The aim of this series is to determine at which pressure the band gap of Cs3LuBr6 (Fm-3m) reaches 6.09 eV, within 0.01 eV. Calculations with PBE0@PBE in GPAW 26.7.0 are used to answer this. All calculations start from structures that had previously been relaxed with r2SCAN. Only the settings 0, 0.5, 1 and 1.5 GPa are open to calculation in the present work.

The initial run was made at 0 GPa and produced 5.97 eV. The starting setting was the most extreme one available. Its value fell short of the target. Settings on the far side do not exist, so the search moved the other way. With 1 GPa, the value is 6.10 eV. The result is within the tolerance, so no further runs are required.